Among 14 films that contain cadmium, the search is for one with an ionisation energy of 4.240 eV within 0.050 eV, using PBEsol calculations in Quantum ESPRESSO 7.5, one candidate at a time.

Earlier calculations give the band gap of each candidate, as listed below.

| candidate | crystal structure | film | band gap (eV) |
|---|---|---|---|
| Zn4CdTe2Se3(11-20) | R3m | 8.3 Å | 1.644 |
| Zn3Cd2S5(11-20) | R3m | 5.9 Å | 2.270 |
| CdSnO3(11-20) | R-3 | 5.5 Å | 1.381 |
| Zn3CdO4(010) | Cm | 5.0 Å | 1.316 |
| MgCd4Te3Se2(100) | I-4m2 | 4.5 Å | 1.832 |
| ZnCd3Se4(11-20) | P3m1 | 10.5 Å | 1.436 |
| Zn2Cd3Se2S3(11-20) | R3m | 8.1 Å | 1.709 |
| CdTe(11-20) | wurtzite | 13.8 Å | 1.347 |
| Zn4CdSe5(11-20) | R3m | 4.0 Å | 2.251 |
| CdAg2SiTe4(100) | I-42m | 9.4 Å | 0.508 |
| InCd2CuS4(100) | I-42m | 14.1 Å | 0.696 |
| CdSe(10-10) | wurtzite | 18.7 Å | 0.900 |
| ZnCdTe2(11-20) | R3m | 4.4 Å | 2.172 |
| CdPb3Te4(100) | C2/m | 7.3 Å | 0.265 |

For films that contain cadmium, earlier results point to a link: a larger band gap usually comes with a higher ionisation energy. The search uses this as a guide.

1. The search opens with ZnCdTe2(11-20), which gives 5.384 eV.
2. The value lies above the target, so the search turns to a smaller band gap and takes CdSe(10-10), at 0.900 eV. This gives 5.659 eV.
3. Against the rule of thumb, CdSe(10-10) takes the result further from the target. The band gap alone does not decide, and the search goes on. Since the result is above the target, the next candidate has a smaller band gap. The choice is CdPb3Te4(100) (0.265 eV), which gives 4.226 eV.

Its value matches the target of 4.240 eV within the tolerance, so the search ends here.